This search aims to find which of 14 crystals that contain titanium reaches an elastic constant C44 of 70.66 GPa, to within 3.00 GPa. The calculations use r2SCAN in the unnamed plane-wave code, one crystal after another.

Previous calculations supply the starting point here, namely the formation energy of each candidate:

```
candidate            formation energy (eV/atom)
TiTaN2 (P-6m2)                          -1.5650
Ti2VPt (Heusler)                        -0.6049
TiW2 (I4/mmm)                           -0.0343
BaSrHfTiO6 (P4/nmm)                     -3.5126
HfTiB2 (P4/mmm)                         -0.3800
HfTi3Al2C2 (P3m1)                       -0.7957
Ti3Co4Rh (R-3m)                         -0.2890
TiTaC2 (P4/mmm)                         -0.9606
TiAl2Ag (P-6m2)                         -0.2236
ZrTi2TaN4 (P4mm)                        -1.6760
TiAlMo2 (P4/mmm)                        -0.1279
Zr2TiTaN4 (P4/mmm)                      -1.6676
Ti2Al5W (P4/mmm)                        -0.3167
TiIr2W (P4/mmm)                         -0.5696
```

Earlier results for crystals that contain titanium offer a useful guide: among them, a higher formation energy mostly goes with a lower elastic constant C44. That pattern shapes the choice of which candidate to try.

1. The search starts with ZrTi2TaN4, which gives 133.09 GPa.
2. The value lies above the target. A higher formation energy is needed, and Ti2Al5W, with -0.3167 eV/atom, gives 103.91 GPa.
3. That is too high, so the next candidate should have a higher formation energy: TiW2, with -0.0343 eV/atom. It gives 30.36 GPa.
4. A linear estimate places the target at a formation energy of around -0.1890 eV/atom, so the next candidate is TiAl2Ag, whose formation energy is -0.2236 eV/atom. It gives 71.29 GPa.

This result is close enough to the target of 70.66 GPa, which makes this crystal the one sought.